**Finding the biaxial strain in its plane at which PbI2 (single layer) reaches a target film height**

Finding the biaxial strain in its plane at which the film height of PbI2 (single layer) is 3.675 Å, within 0.008 Å, took several PBEsol calculations in GPAW, which I describe below. I should add that I can only run the calculations at -1, 0, +1 and +2 % and at nothing in between.

The first run, at +2 %, gave 3.620 Å. With the first run at the very end of the range and its value too low, there was just one direction left to go. +1 % came next and gave 3.673 Å. Since this lies within the tolerance, the search was complete after two runs.